## Setting the band gap of Li3P (P6_3/mmc) through the pressure

Here is the question. At which pressure does the band gap of Li3P (P6_3/mmc) reach 1.13 eV, within 0.01 eV? We answer it with G0W0@PBEsol calculations in VASP. The atoms were not relaxed in these runs. That step had been done before, with r2SCAN. There are runs at 0, 3, 6, 9 and 12 GPa. Those are the only settings we can use.

The search begins at 0 GPa, which gives 1.46 eV. With the extreme setting yielding an excessive value in the first run, the remaining candidates all lie on a single side. The subsequent calculation at 6 GPa returns 1.26 eV. Draw a straight line through the last two runs. It hits the target at about 9.9 GPa. The nearest setting we can use is 9 GPa, and it gives 1.17 eV. The trend is right. We just need more of it, so we run at 12 GPa. That gives 1.11 eV. The search ends without a match. The results for 9 GPa and 12 GPa lie on either side of 1.13 eV. These settings are neighbours, and neither is within the tolerance. 12 GPa is closest, with 1.11 eV. Between them, a straight line crosses the target at about 11.0 GPa.